Density of AlCuO2 (R-3m) as a function of strain along [1-100] under uniaxial stress

Calculations with r2SCAN, performed in VASP 6.6.1, are used to determine the strain along [1-100] under uniaxial stress at which AlCuO2 (R-3m) attains a density of 5.136 g/cm³, within 0.005 g/cm³. Results may be obtained at 0, +1, +2 and +3 %, but not at intermediate or other settings.

A first calculation at +2 % gives a value of 5.069 g/cm³. At this stage the result was too low. It is known that stretching a crystal usually lowers its density. Accordingly, the search moved to +1 %, where the calculated value was 5.103 g/cm³. A linear estimate from the last two runs places the target near 0.0 %. The closest available setting is 0 %, which gives 5.137 g/cm³. As this is within the tolerance of the target value, no further runs were made. The search required three runs.